Which of these 8 crystals of space group P3m1 reaches a net spin moment per atom of 0.29 μB, within 0.02 μB? Candidates are calculated singly with r2SCAN in Quantum ESPRESSO 7.5. The structures had been relaxed beforehand with a different method, PBEsol. Below, density of states near the Fermi level for each candidate, taken from earlier calculations.

```
candidate,DOS within 0.2 eV of the Fermi level (states/eV per atom)
VSiC2,0.269
Co7Rh3,0.840
TaNbCrN3,0.373
TiVCN,0.411
ZnCd2CuO4,0.334
VFeC,0.614
Co3Cu4Pt,0.463
AlCo3Cu4,0.447
```

Guide: in earlier results for crystals of space group P3m1, the net spin moment per atom is mostly larger where the density of states near the Fermi level is higher.

Calculating Co3Cu4Pt first yields a net spin moment per atom of 0.69 μB. This is too high, so a crystal with a lower density of states near the Fermi level comes next: ZnCd2CuO4, with a density of states near the Fermi level of 0.334 states/eV per atom. It gives 0.12 μB. A linear estimate places the target at about 0.372 states/eV per atom in density of states near the Fermi level. Of the remaining crystals, TaNbCrN3 (0.373 states/eV per atom) is nearest. Result: 0.39 μB. Solution. To reach 0.29 μB, the wanted crystal would need a density of states near the Fermi level between 0.334 states/eV per atom and 0.373 states/eV per atom, as follows from the results and the search rule. No untried candidate falls in this interval, and the search closes here. The closest value obtained was 0.39 μB, for TaNbCrN3.